## Finding the strain along [001] under uniaxial stress that gives YNbO4 (P2_1) a chosen minimum direct gap

Our target is a minimum direct gap of 2.967 eV for YNbO4 (P2_1), with a tolerance of 0.006 eV. The setting we vary is the strain along [001] under uniaxial stress, and each run uses PBEsol in the unnamed code. Runs are limited to 0, +0.75, +1.5 and +2.25 %, and no other setting can be chosen.

Our first setting is 0 %. The result is 2.911 eV. Since the first run already sat at one end of the range and fell short, the search can only continue in one direction. The next run uses +0.75 % and returns 2.963 eV. With that, the target is reached within the tolerance and the workflow stops.